### Finding a crystal of the desired volume per atom among crystals with the rock-salt structure

Among 13 crystals with the rock-salt structure, one was sought whose volume per atom came to 16.9 Å³, to within 0.9 Å³. The candidates were calculated one by one with r2SCAN+rVV10, using VASP. The values of the mean atomic mass, known in advance for each candidate, are collected below.

```
candidate  mean atomic mass (u)
SnSe                         99
GaN                          42
InP                          73
MgS                          28
KCl                          37
SnTe                        123
NdN                          79
FeO                          36
SnAs                         97
KF                           29
BaTe                        132
MgO                          20
ScSi                         37
```

In choosing among the candidates, use was made of earlier results for crystals with the rock-salt structure: those with a higher mean atomic mass had mostly shown a larger volume per atom.

1. Starting with BaTe, the calculation gave 43.8 Å³.
2. The result exceeded the target, and a candidate with a lower mean atomic mass was chosen, MgS at 28 u. This gave 17.4 Å³.

This result met the target of 16.9 Å³ within the tolerance, so the crystal sought had been identified after two runs.